At which pressure does Mg3Zn2O5 (I4/mmm) reach a band gap of 2.0 eV, within 0.1 eV? PBE calculations in VASP answer this. Runs can be made at 0, 5, 10 and 20 GPa only.

The run at 10 GPa comes out at 2.3 eV. Too high, and one run shows no direction, so a second run follows at 5 GPa: 2.2 eV. A straight line through the last two runs reaches the target near -5.0 GPa. The nearest available setting, 0 GPa, gives 2.0 eV. This matches 2.0 eV within the tolerance. The search ends after three runs.